Runs with PET-OMAD-S in UPET 0.3.1 search for the share of S replaced by Te that brings the lattice parameter a of Zr2Hf2Se3S5 (single layer) to 3.662 Å, within 0.006 Å. At 0, 20, 60, 80 and 100 % a run is possible, and at no other setting.

Run one: 0 %, giving 3.650 Å. Already at an end of the range, the first run gave a value that is too low. That leaves settings on one side only. Next is 60 %, which gives 3.719 Å. With the target bracketed by 0 % and 60 %, 20 % is tried next. Result: 3.666 Å. That is within the tolerance of the target, so the search ends.

All runs described above are listed below in the order they were made.

```
share replaced (%)  a (Å)
0                   3.650
60                  3.719
20                  3.666
```